This section records a search among 13 crystals of three elements for one with a net spin moment per atom of 0.81 μB, with a tolerance of 0.06 μB. Candidates are calculated one after another with r2SCAN using VASP 6.6.1. The structures used had previously been relaxed with PBEsol. For each candidate, the density of states near the Fermi level is already known from previous calculations and is tabulated below.

```
candidate           DOS within 0.2 eV of the Fermi level (states/eV per atom)
LaSmCl6 (P-6)                                                             0.7
ZnCoO2 (P-6m2)                                                            0.4
Fe3Co2Pd (P-3m1)                                                          1.0
MnFeGe (P6_3/mmc)                                                         1.2
FeCoPd (P3m1)                                                             1.0
MnNi2Sb (P6_3/mmc)                                                        0.4
CrSnO3 (R3c)                                                              0.4
Mn3Co3Sn2 (P4mm)                                                          0.7
Fe3PdPt3 (R3)                                                             0.7
FeNi3B4 (Cm)                                                              0.3
K2OsBr6 (Fm-3m)                                                           0.5
ZnFe2Ni (P4/mmm)                                                          0.4
SrMnSi (P4/nmm)                                                           0.5
```

For crystals of three elements, previous results indicate that the density of states near the Fermi level and the net spin moment per atom tend to rise together, a higher density of states near the Fermi level mostly accompanying a larger net spin moment per atom. The next candidate is chosen with this in mind.

First, MnFeGe is calculated, giving a net spin moment per atom of 1.56 μB.

Too high, so the search moves to a lower density of states near the Fermi level. Fe3Co2Pd, at 1.0 states/eV per atom, yields 2.19 μB.

With Fe3Co2Pd the result moves the wrong way, so the density of states near the Fermi level is only a rough guide. The search continues from here. Since the result exceeds the target, ZnCoO2 is chosen next for its lower density of states near the Fermi level of 0.4 states/eV per atom. Its value is 0.75 μB.

This is the crystal sought, as its value is close enough to 0.81 μB.